### Electron affinity of Zr4Se7S (single layer) as a function of biaxial strain in its plane

At which biaxial strain in its plane does the electron affinity of Zr4Se7S (single layer) reach 5.11 eV, within 0.01 eV? PBE calculations in the unnamed plane-wave code are used to find out. Only -1.5, 0, +1.5 and +3 % can be used as settings for the runs.

We start at 0 % and obtain 5.15 eV.

The result is above the target. A run at -1.5 % shows which way to move, giving 5.20 eV.

A straight line through the last two results puts the target near +1.2 %. We run the nearest available setting, +1.5 %, and get 5.10 eV.

This meets the target within the tolerance, which ends the search.